Finding the thickness of a film with (100) faces that gives SiC (C2/m) a set mean nearest-neighbour distance

Using PBEsol in the unnamed code, we searched for the thickness of a film with (100) faces giving a mean nearest-neighbour distance of 1.715 Å for SiC (C2/m), to within 0.002 Å. Only the settings 5, 10, 14.9 and 19.9 Å were accessible to the calculations.

We started at 5 Å, which gave 1.686 Å. Because the first run, at an extreme setting, already gave a value that was too low, the search could only move in one direction. 14.9 Å came next and gave 1.722 Å. With the target between the values at 5 Å and 14.9 Å, the next choice was 10 Å. This gave 1.715 Å. That result lay close enough to the target of 1.715 Å, so no further runs were made.